This section identifies a crystal among 10 crystals with the Heusler structure whose transverse speed of sound equals 2.26 km/s within 0.07 km/s. Each candidate is calculated in turn with PBEsol in VASP 6.6.1.

We list the volume per atom of all candidates, taken from earlier calculations, in the table below.

| candidate | volume per atom (Å³) |
|---|---|
| CsNa2Sb | 31.86 |
| ScGaCu2 | 14.20 |
| LiCo2Sn | 12.53 |
| CrAlFe2 | 10.95 |
| HfInCu2 | 15.71 |
| TaGaRu2 | 14.38 |
| Ti2PtMo | 14.97 |
| ScInPd2 | 17.06 |
| Al2CoCu | 12.04 |
| CdCu2Pb | 17.69 |

The choice of candidates follows a trend seen in earlier results for crystals with the Heusler structure. In these, a larger volume per atom usually comes with a lower transverse speed of sound. Our first calculation, for Al2CoCu, gives 3.41 km/s. The result lies above the target, which points to CdCu2Pb with its larger volume per atom of 17.69 Å³. It yields 0.26 km/s. From a straight line through the two most recent results, the target corresponds to a volume per atom of about 14.10 Å³. The closest remaining crystal is ScGaCu2 (14.20 Å³), with a result of 2.48 km/s. A linear estimate from the last two results places the target near a volume per atom of 14.55 Å³. The nearest remaining candidate, TaGaRu2 with 14.38 Å³, yields 3.14 km/s. Contrary to the rule of thumb, TaGaRu2 takes the value further from the target. The volume per atom evidently does not decide the outcome alone, and the search goes on. To bring the value down, we move to HfInCu2, which has a larger volume per atom (15.71 Å³). Its result is 2.25 km/s. The crystal thus meets the target of 2.26 km/s, and no further candidate is needed.